Which of 10 crystals of space group R3m that contain bromine has an effective hole mass of 0.376 mₑ, within 0.060 mₑ? We calculate the effective hole mass one candidate at a time with PBEsol in GPAW. For each candidate, the minimum direct gap is known from earlier calculations:

```
candidate,minimum direct gap (eV)
Cs2TeBr3Cl3,2.47
K2TeBr3Cl3,2.37
Na2TeBr3Cl3,2.36
CsGeBr3,0.41
CsLuBr2Cl2,4.38
Rb2SI3Br3,0.94
Rb2TeBr3Cl3,2.41
CsBrO3,3.80
RbBrO3,3.57
Cu2IBr,0.54
```

Earlier results for crystals of space group R3m that contain bromine show that a larger minimum direct gap mostly goes with a larger effective hole mass. This guides the choice.

We calculate K2TeBr3Cl3 first and get 1.526 mₑ.

Too high. Next is CsGeBr3, whose minimum direct gap is smaller, at 0.41 eV. The result is 0.044 mₑ.

Fitting a straight line to the last two results points to about 0.85 eV in minimum direct gap. Among those left, Rb2SI3Br3 is nearest with 0.94 eV. Its result is 0.822 mₑ.

The linear estimate is a minimum direct gap of about 0.64 eV. The closest remaining candidate is Cu2IBr, at 0.54 eV, which gives 0.369 mₑ.

The result meets the target of 0.376 mₑ, so this is our crystal.